# Target density of Bi2Se (P-3m1): scan over biaxial strain in the (0001) plane

This search looked for the biaxial strain in the (0001) plane at which Bi2Se (P-3m1) had a density of 8.96 g/cm³, within 0.01 g/cm³. All runs used r2SCAN+D3(BJ) in VASP. Runs were limited to -0.5, 0, +0.5 and +1 %, and the answer was sought among these settings only.

A first run was made at 0 %. It gave 8.91 g/cm³. So far the value had been too low. It is established that stretching a crystal usually lowers its density, so -0.5 % was chosen for the next run, and it gave 8.96 g/cm³. This was within the tolerance, and the search ended there.